Which thickness of a film with (110) faces gives MgO (rock salt) the right band gap

At which thickness of a film with (110) faces does MgO (rock salt) reach a band gap of 2.020 eV, within 0.010 eV? We answer that by running PBE calculations in SIESTA. For the structures, we started from ones relaxed with PBEsol. We can only run it at 6, 8.9, 11.9 and 14.9 Å, so those are the settings to pick from.

The first run, at 11.9 Å, gives 2.182 eV. We're over the target. To see which way things go, we try 8.9 Å, and that gives 2.107 eV. Right direction, not enough. Next we try 6 Å, further along, and get 2.021 eV. That lands inside the tolerance around the target of 2.020 eV, so we stop.